### Finding a crystal with a chosen minimum direct gap among crystals of space group P3m1

I searched 10 crystals of space group P3m1 for a minimum direct gap of 1.83 eV, allowing 0.09 eV either way, calculating one candidate at a time with PBE+D2 in Quantum ESPRESSO 7.5. I took the crystal structures as relaxed with PBEsol and did not relax them again.

The mean atomic mass of each candidate was already known. I list it below.

| candidate | mean atomic mass (u) |
|---|---|
| MgZnO2 | 30.4 |
| GaAlN2 | 31.2 |
| InAlN2 | 42.5 |
| YAlN2 | 36.0 |
| Zn3CdO4 | 46.6 |
| Cd4SeS3 | 78.1 |
| Zn4SeS3 | 54.6 |
| Si7Ge5 | 46.6 |
| Al2SbAs | 62.7 |
| Y2AlInN4 | 47.0 |

Earlier results show that, among crystals of space group P3m1, a higher mean atomic mass mostly goes with a smaller minimum direct gap. This guided which candidate I tried next.

For the first candidate, Zn3CdO4, I obtained 0.22 eV.

That is too low, so I moved to a crystal with a lower mean atomic mass: MgZnO2, at 30.4 u. It gave 1.83 eV.

The value is close enough to 1.83 eV, so this crystal is the one I wanted, found after two runs.